Matching a target Young's modulus within a set of crystals of space group P3m1

Here we search among 14 crystals of space group P3m1 for a crystal with a Young's modulus of 184 GPa, give or take 10 GPa. Each candidate is calculated separately with SevenNet-l3i5 in SevenNet.

The table below lists the mean nearest-neighbour distance of all candidates, taken from calculations done earlier.

```
candidate,mean nearest-neighbour distance (Å)
TiTa3Al2C2,2.334
ScTaInC,2.442
MgZnCd2S4,2.456
Si5SnC6,1.911
Si3Ge2Sn,2.451
Ti3Mo3Si2C4,2.206
TiMo3CN3,2.165
TaGeSnC,2.241
MnZnTeO,2.210
CoNiRuSi6,2.316
Al3Ga3SbAs5,2.504
WSiC2,1.915
Al2InSb3,2.721
Ta2GeC,2.181
```

We can let earlier results guide the search. Among crystals of space group P3m1, those with a larger mean nearest-neighbour distance have mostly shown a lower Young's modulus.

The first candidate is Al2InSb3, and the calculation gives a Young's modulus of 41 GPa. This is too low, so we next try a crystal with a smaller mean nearest-neighbour distance: TiTa3Al2C2, whose mean nearest-neighbour distance is 2.334 Å. It gives 189 GPa. With this result we have found the crystal we were after, and no further calculations are needed. In total, the search for 184 GPa took two runs.